## Finding the biaxial strain in the (0001) plane that gives ZrMoN2 (P-6m2) a target Fermi velocity

For ZrMoN2 (P-6m2), find the biaxial strain in the (0001) plane that gives a Fermi velocity of 2.249 ×10⁵ m/s, within 0.005 ×10⁵ m/s. Method PBE, program CP2K 2026.2. Settings other than 0, +1, +2 and +3 % cannot be run.

The first setting, 0 %, gives 2.323 ×10⁵ m/s. Value too high at the extreme setting of the first run. That leaves settings on one side only. Next: +2 %, giving 2.247 ×10⁵ m/s. That meets the target of 2.249 ×10⁵ m/s within tolerance after two runs. Search complete.